We want the pressure at which KNO3 (R3m) has a band gap of 5.087 eV, to within 0.007 eV. The runs use HSE06@PBE in GPAW 26.7.0. The geometries come from an earlier relaxation with PBEsol, not from the method used for the values. The available settings are 0, 4, 8 and 16 GPa. There are no runs at any other setting.

We start at 0 GPa. That gives 5.173 eV.

Too high at an extreme setting means the search can only move one way. The next run uses 8 GPa and returns 5.083 eV. Inside the tolerance. The search finishes after two runs.